For ScInN2 (C2/m), the goal is a band gap of 1.46 eV within 0.01 eV, and PBE calculations in VASP 6.6.1 are used to find the biaxial strain in the (001) plane that achieves it. Runs were possible at -0.8, 0, +0.8 and +1.6 % and at no other settings, which limits the question to these points.

We begin at 0 %, which yields 1.44 eV. That value falls short of the target, but one run alone does not tell which way to move, so we add a run at -0.8 %, which gives 1.46 eV. This meets the target of 1.46 eV within the tolerance, and the search stops.